Target for this search: a volume per atom of 26.9 Å³ for YSb (rock salt), within 0.2 Å³, set by choosing the share of Y replaced by Sc. The runs are done with PBE in VASP. For now, the runs are limited to the settings 0, 33.3, 66.7 and 100 %.

Starting at 0 %, the calculation gives 29.9 Å³.

Starting from an end setting gave a result that is too high. The search therefore proceeds in the one direction left open, to 33.3 %, where the result is 28.5 Å³.

A straight line through the last two runs reaches the target at about 71 %. The nearest available setting is 66.7 %, which gives 27.0 Å³.

With this result inside the tolerance, no further runs are needed.